Target band gap: a search among crystals that contain gallium

Which of these 16 crystals that contain gallium has a band gap of 0.792 eV, to within 0.080 eV? We find out by calculating candidates one after another with HSEsol in VASP 6.6.1. The crystal structures had been relaxed beforehand with PBE+D3(BJ).

The mean atomic mass of each candidate is already known and is listed below.

\begin{tabular}{lr}
\hline
candidate & mean atomic mass (u) \\
\hline
GaS (NiAs type) & 50.89 \\
GaCuBr4 (C2/m) & 75.48 \\
Ga2SeS (P-3m1) & 62.62 \\
AlGaTeSe (Pm) & 75.82 \\
GaIn3Se4 (Pm) & 91.26 \\
GaTe (P-6m2) & 98.66 \\
AlGa2B3N6 (P-6) & 23.57 \\
GaInTe2 (R3m) & 109.94 \\
Al2GaInTeSe3 (Cm) & 75.38 \\
GaS (R-3m) & 50.89 \\
GaAuBr4 (C2/m) & 97.72 \\
GaInS2 (P-3m1) & 62.17 \\
Ga4TeSe2S (P3m1) & 74.56 \\
AlGa2InSe4 (P3m1) & 74.64 \\
AlGa2InTe4 (P3m1) & 98.96 \\
GaInTe2 (P6\_3mc) & 109.94 \\
\hline
\end{tabular}

Earlier results for crystals that contain gallium show that a higher mean atomic mass mostly goes with a smaller band gap. We use that to guide the choice.

Starting with GaInS2, we get a band gap of 1.822 eV.

Since the value is too high, we try GaIn3Se4, which has a higher mean atomic mass of 91.26 u. Result: 0.990 eV.

A straight line through the last two results puts the target at a mean atomic mass of about 98.18 u. Of the crystals left, GaAuBr4 comes nearest, at 97.72 u, and it gives 2.638 eV.

Against the rule of thumb, GaAuBr4 ends up further from the target. Mean atomic mass is only part of the picture, so the search goes on. Since the value is too high, we try GaInTe2 (R3m), which has a higher mean atomic mass of 109.94 u. Result: 0.521 eV.

Below target, so on to AlGa2InTe4, where the mean atomic mass is lower (98.96 u). It gives 0.744 eV.

This is the crystal we were looking for, so the search stops after five runs.